We're looking among 11 films with (100) faces that contain tungsten for one with a density of states near the Fermi level of 0.91 states/eV per atom, to within 0.02 states/eV per atom. We work through them one by one, using PBEsol in the unnamed plane-wave code. Let's start from what we have: the mean nearest-neighbour distance of every candidate, known from earlier calculations.

| candidate | crystal structure | film | mean nearest-neighbour distance (Å) |
|---|---|---|---|
| TaW2Si6(100) | C2/m | 15.8 Å | 2.578 |
| W2MoSi6(100) | C2/m | 7.8 Å | 2.534 |
| MnGa2Ni4W(100) | – | 8 Å, W at the surface | 2.472 |
| Ta5Re2W5Mo3(100) | – | 8 Å, Re at the surface | 2.600 |
| RuWN(100) | P4/nmm | 4.2 Å | 1.993 |
| Ta4W(100) | I4/m | 7.3 Å | 2.702 |
| NbW2CN2(100) | C2 | 9.1 Å | 2.105 |
| Ta3VW(100) | – | 7 Å, V at the surface | 2.638 |
| WSiGe(100) | I4mm | 6.5 Å | 2.574 |
| Ta3Nb2W5(100) | – | 8 Å, Nb at the surface | 2.670 |
| VWO4(100) | Cmmm | 9.9 Å | 1.879 |

So to pick the next candidate, we lean on what earlier results show for films with (100) faces that contain tungsten: those with a larger mean nearest-neighbour distance mostly have a higher density of states near the Fermi level.

We start with Ta4W(100), and its density of states near the Fermi level comes out at 0.97 states/eV per atom. Too high. Next is Ta3VW(100), whose mean nearest-neighbour distance is smaller at 2.638 Å, and it gives 1.18 states/eV per atom. So Ta3VW(100) took us further from the target, even though mean nearest-neighbour distance said otherwise. Mean nearest-neighbour distance is only a rough guide, and the search continues. Since the result is above the target, we pick MnGa2Ni4W(100) with its smaller mean nearest-neighbour distance of 2.472 Å. That gives 0.91 states/eV per atom. So the search stops here: this crystal is the one, found after three runs.